### Selection among crystals that contain fluorine by minimum direct gap

Which of the 14 crystals that contain fluorine has a minimum direct gap of 3.15 eV, to within 0.20 eV? Calculations with PBE in FLEUR MaX-R8.1 answer this, taking one candidate at a time. Crystal structures were relaxed beforehand with PBEsol. Values of mean atomic mass, already known for all candidates, are as follows.

```
candidate,mean atomic mass (u)
PbHF (half-Heusler),75.7
RbZnF3 (cubic perovskite),41.6
Na2HF (P4/mmm),16.5
BaZnF4 (R-3m),46.5
SrCdAsF (P4/nmm),73.5
RbLiMgF4 (P4/mmm),27.5
GaF3 (R-3c),31.7
BaCa2F6 (P-3m1),36.8
BaPbF6 (R-3m),57.3
CsMgF3 (cubic perovskite),42.8
HfSnN2F2 (P-4m2),60.5
CsCaF3 (cubic perovskite),46.0
LaOF (half-Heusler),58.0
SrF2 (fluorite),41.9
```

The choice is guided by earlier results for crystals that contain fluorine, in which a higher mean atomic mass was mostly accompanied by a smaller minimum direct gap. Starting with GaF3, the calculated minimum direct gap is 5.14 eV. Too high. Next: BaZnF4, with a higher mean atomic mass (46.5 u). Result: 4.46 eV. From a straight line through the two latest results, the mean atomic mass sought is about 75.0 u, so PbHF, whose mean atomic mass of 75.7 u is nearest among those remaining, is calculated next. It gives 3.01 eV. This crystal is the one sought, and the search ends after three runs.